At which biaxial strain in the (0001) plane does the volume per atom of YAlO3 (R32) reach 11.96 Å³, within 0.02 Å³? Calculations with MACE-MPA-0 in MACE answer this. Runs can be made at -2, -1, 0, +1 and +2 % only.

At 0 %, the first result is 11.72 Å³. The result so far was too low. Since stretching a crystal usually gives it more volume, the next run used +1 %. It gave 11.84 Å³. By a linear estimate, the target lies at about +2.0 %. The run is made at +2 %, the nearest possible setting. It yields 11.96 Å³. The value is within the tolerance of the target, so the search stopped.